Selection of crystals of space group P4/nmm that contain fluorine by Grüneisen parameter

Which of 15 crystals of space group P4/nmm that contain fluorine has a Grüneisen parameter of 1.72, within a tolerance of 0.03? To answer this, the Grüneisen parameter is computed for each candidate in turn with PET-OMAD-S in UPET.

Previous calculations have established the shear modulus of each candidate, and these values are summarized in the table.

| candidate | shear modulus (GPa) |
|---|---|
| CaClF | 29.8 |
| SrClF | 25.9 |
| CaAgTeF | 22.9 |
| BaAgSF | 27.9 |
| PbClF | 19.6 |
| BaBrF | 17.3 |
| CaZnAsF | 33.2 |
| SrAgTeF | 21.1 |
| SrBrF | 22.7 |
| PbBrF | 16.6 |
| BaCuSF | 30.9 |
| SrZnAsF | 31.2 |
| BaClF | 19.0 |
| BaZnAsF | 28.6 |
| BaAgTeF | 15.6 |

For crystals of space group P4/nmm that contain fluorine, the Grüneisen parameter has been found in most cases to decrease as the shear modulus increases, which informs the selection of the next candidate.

1. The first calculation concerns BaAgSF and yields a Grüneisen parameter of 1.81.
2. Since the value exceeds the target, the search turns to a crystal with a higher shear modulus, namely CaClF (29.8 GPa). The result is 1.70.

This crystal thus satisfies the condition of the search, which ends here.